Our task is to find, among 10 crystals of four elements, a crystal with an effective electron mass of 0.67 mₑ, within 0.02 mₑ. Each candidate gets its own r2SCAN calculation in the unnamed code. The table below collects the band gap of each candidate, as earlier calculations give it.

| candidate | structure | band gap (eV) |
|---|---|---|
| SiGe4Sn3C8 | Fmm2 | 1.7 |
| KLiTa2O6 | R3 | 3.5 |
| MgIn4HgS8 | F-43m | 1.4 |
| Sc2TaNbO8 | P2 | 4.2 |
| YAl6GaO12 | P1 | 4.7 |
| YScInN3 | Amm2 | 1.4 |
| La2YSc3O9 | P4/mmm | 3.1 |
| YAlIn2O6 | R3 | 3.2 |
| MgZn2PbTe4 | P-4m2 | 1.1 |
| LaYAl2O6 | I-42m | 4.2 |

Here the band gap helps us. For crystals of four elements, earlier results show that a larger band gap mostly means a larger effective electron mass, so we pick candidates accordingly. We try Sc2TaNbO8 first and find 2.08 mₑ. Since we're above the target, we try MgIn4HgS8, with its smaller band gap of 1.4 eV. It gives 0.12 mₑ. That lands too low. We choose La2YSc3O9, which has a larger band gap of 3.1 eV, and get 0.68 mₑ. That is the one we want, so we stop the search after three runs.